Crystals that contain gallium: picking a crystal by its minimum direct gap

Which of 13 crystals that contain gallium has a minimum direct gap of 1.1 eV, within 0.1 eV? You calculate the minimum direct gap for one candidate at a time with r2SCAN in VASP 6.6.1. The table below lists the mean nearest-neighbour distance of each candidate, taken from earlier calculations.

| candidate | structure | mean nearest-neighbour distance (Å) |
|---|---|---|
| Na3Sc3Ga2N6 | P-6 | 2.02 |
| Y3Sc2GaN6 | P3m1 | 2.31 |
| SrHfGa2O6 | R32 | 2.00 |
| Ga4GeO8 | C2/m | 1.86 |
| Ga3As2P | P3m1 | 2.41 |
| AlGaO3 | Pnma | 1.83 |
| Ga5As4P | R3m | 2.42 |
| AlGa2SbAs2 | I-4m2 | 2.50 |
| GaBO3 | R-3c | 1.50 |
| GaIn3Te2Se2 | C2 | 2.71 |
| Ga2InAs2P | Imm2 | 2.42 |
| AlGaIn2As4 | P-4m2 | 2.52 |
| AlGaSbAs | P3m1 | 2.51 |

For crystals that contain gallium, previous calculations show that mean nearest-neighbour distance and minimum direct gap mostly move in opposite directions. A larger mean nearest-neighbour distance thus points to a smaller minimum direct gap, and we choose accordingly.

The first candidate is AlGaSbAs, and its minimum direct gap comes out as 0.7 eV.

To raise the value, you take Ga5As4P, with a smaller mean nearest-neighbour distance (2.42 Å), and obtain 1.1 eV.

That matches the target of 1.1 eV, and the search ends after two runs.